Calculations with r2SCAN in VASP are used to find which of 9 crystals of space group Fm-3m that contain ruthenium has a density of states near the Fermi level of 0.75 states/eV per atom. Candidates are taken one by one, and a deviation of up to 0.02 states/eV per atom is accepted. The table below gives the mean nearest-neighbour distance of every candidate, taken from earlier calculations.

```
candidate  mean nearest-neighbour distance (Å)
Ba2HfRuO6                               2.1917
Ba2TiRuO6                               2.1595
Sr2RuSnO6                               2.1574
FeRu7                                   2.6692
Ba2NbRuO6                               2.1937
Ba2TaRuO6                               2.1774
Cu3Ru                                   2.5218
Ba2RuSnO6                               2.1967
ZrRuPb2O6                               2.1625
```

For crystals of space group Fm-3m that contain ruthenium, earlier results show that the density of states near the Fermi level is mostly higher where the mean nearest-neighbour distance is larger. This helps in choosing which candidate to try. The search starts with Ba2NbRuO6, which gives 0.32 states/eV per atom. The value lies below the target, so the next candidate needs a larger mean nearest-neighbour distance. Cu3Ru, with 2.5218 Å, gives 0.74 states/eV per atom. That matches the target of 0.75 states/eV per atom, so this is the crystal sought. The search stops here.